**Tuning the mean nearest-neighbour distance of TaNbP2 (Imm2) through the biaxial strain in the (100) plane**

For TaNbP2 (Imm2), the biaxial strain in the (100) plane is varied until the mean nearest-neighbour distance reaches 2.514 Å within 0.001 Å, with each run calculated by PBEsol in GPAW 26.7.0. At settings other than 0, +1, +2 and +3 %, no runs could be done.

We start at +1 %, which gives 2.525 Å. Up to this point the value was too high. It is known that stretching a crystal usually moves its atoms apart, so the search moved to 0 % and obtained 2.514 Å. The difference from the target is within the tolerance, and the search was complete after two runs.